We want the biaxial strain in the (0001) plane at which GaAlN2 (P3m1) has a band gap of 2.635 eV, within 0.005 eV. The calculations for this are done with PBE in VASP. Only the settings -1, -0.5, 0, +0.5 and +1 % can be used for the runs, so we have to pick from this list.

At -1 %, the first calculation gives 2.746 eV. Here is what we know so far: the first run used the end of the range, and its value is too high. The remaining settings all lie on one side of it. Trying -0.5 % next, we get 2.725 eV.

We moved in the right direction, but not far enough yet. The next run is at +0.5 %, and it gives 2.669 eV. Following a straight line through the last two runs, the target should be at about +1.11 %. So we try +1 %, the nearest available setting, and get 2.636 eV. We have hit the target of 2.635 eV closely enough, so no more runs are needed. In total the search took four runs.